Searching crystals of three elements for a chosen formation energy

We search 10 crystals of three elements for a formation energy of −2.664 eV/atom, within 0.100 eV/atom, calculating one candidate at a time with SevenNet-l3i5 in SevenNet 0.13.0.

We already know the mean atomic mass of every candidate, as the table shows.

| candidate | structure | mean atomic mass (u) |
|---|---|---|
| Pd3Rh5W | Imm2 | 113.07 |
| Ni5Pd2Pt | P4/mmm | 87.67 |
| CuInS2 | P6_3/mmc | 60.62 |
| Cu2SiO4 | I4_1/amd | 31.31 |
| Co3NiCu4 | Pm | 61.21 |
| Ta2NbCo9 | P-3m1 | 82.10 |
| CaSn2Pb | P4/mmm | 121.17 |
| InAuAs2 | P4/mmm | 115.41 |
| LaPt2B | P6_222 | 134.97 |
| TiSiO4 | Pmn2_1 | 23.32 |

Earlier results for crystals of three elements show that those with a higher mean atomic mass mostly have a higher formation energy. We use this to guide the choice.

The first candidate is Ni5Pd2Pt. It gives 0.001 eV/atom.

Too high. A lower mean atomic mass should help, so we try TiSiO4 (23.32 u) and get −2.777 eV/atom.

Linear estimate: a mean atomic mass of about 25.94 u. Among the remaining crystals, Cu2SiO4 (31.31 u) comes nearest, and its result is −1.399 eV/atom.

The three runs do not produce a match. We expect the wanted crystal to have a mean atomic mass between 23.32 u and 31.31 u, based on the results so far and the guiding rule, yet no untried candidate falls between these values. The closest result remains −2.777 eV/atom, for TiSiO4.